We want to find the strain along [001] under uniaxial stress at which Na2O (antifluorite) has a volume per atom of 13.99 Å³, allowing 0.01 Å³ either way. Each run is a calculation with optB88-vdW in VASP. Runs are available at -3, -2, -1 and 0 % and at no other settings.

We start at 0 % and get 14.09 Å³. The value so far is too high. We know that stretching a crystal usually gives it more volume, so the next setting to try is −2 %. It gives 13.90 Å³. Drawing a straight line through the last two results, we expect the target near −1.1 %. We run at −1 %, the closest setting we can use, and get 13.99 Å³. This lies within the tolerance, so we are done.